## Choosing the biaxial strain in the (110) plane for a set in-plane stress in AlBN2 (P-4m2)

This search looks for the biaxial strain in the (110) plane that gives AlBN2 (P-4m2) an in-plane stress of −4.598 GPa ± 0.900 GPa. The runs are made with PBEsol in VASP. Results can be obtained at -2, -1, +1 and +2 % only.

The search starts at +2 %. The result is 8.469 GPa. So far the value is too high. It is known that more stretching needs more tensile stress. This points to +1 % as the next setting. The result is 4.384 GPa.

A straight line through the last two runs reaches the target near −1.2 %. The nearest available setting is −1 %, which gives −4.713 GPa. This meets the target of −4.598 GPa. The search took three runs.